Which of the crystals that contain palladium comes closest to the wanted minimum optical phonon frequency

Which of 11 crystals that contain palladium has a minimum optical phonon frequency of 31.2 cm⁻¹, within 3.0 cm⁻¹? The minimum optical phonon frequency is calculated with SevenNet-0 in SevenNet 0.13.0, one candidate at a time. Earlier calculations provide the following bulk modulus for the candidates.

```
candidate          bulk modulus (GPa)
Fe2PdPt (Pmmm)                 131.94
NiPdSiGe (Pmc2_1)              151.31
Fe2CoPd (P4/mmm)               140.89
PdPt (P4/mmm)                  184.51
Ag2PdSn (Pm)                    77.92
Ni3PdSi2 (P-3m1)               216.90
NiPdGe2 (P2_1/c)               117.10
Pd2Pt3 (I4/mmm)                203.59
Co3Pd2 (I4/mmm)                164.73
Pd2SiGe (Pmn2_1)               129.87
Pd2SiGe (P2_1/m)               117.79
```

Earlier results for crystals that contain palladium show that those with a higher bulk modulus mostly have a higher minimum optical phonon frequency. This guides the choice. The first candidate is NiPdSiGe. Its minimum optical phonon frequency comes out as 75.3 cm⁻¹. Since the value is too high, the search moves to a lower bulk modulus. Ag2PdSn, with 77.92 GPa, gives 31.8 cm⁻¹. This is the crystal sought. The search ends after two runs.